The question here is at which biaxial strain in the (0001) plane the density of Co4Si3Ge (R3) reaches 7.550 g/cm³, within 0.010 g/cm³, and we answer it with r2SCAN calculations in VASP 6.6.1. What we have to work with is a fixed set of settings, namely -1.5, -0.75, 0, +0.75 and +1.5 %.

We start at 0 %, which gives 7.486 g/cm³.

What we have so far is too low. Physics helps here: stretching a crystal usually lowers its density. Following that, the next setting is −1.5 %, and it gives 7.623 g/cm³.

A straight line through the last two runs reaches the target at about −0.70 %. The nearest setting we can use is −0.75 %, and it gives 7.555 g/cm³.

That is within the tolerance of the target, so the search stops here.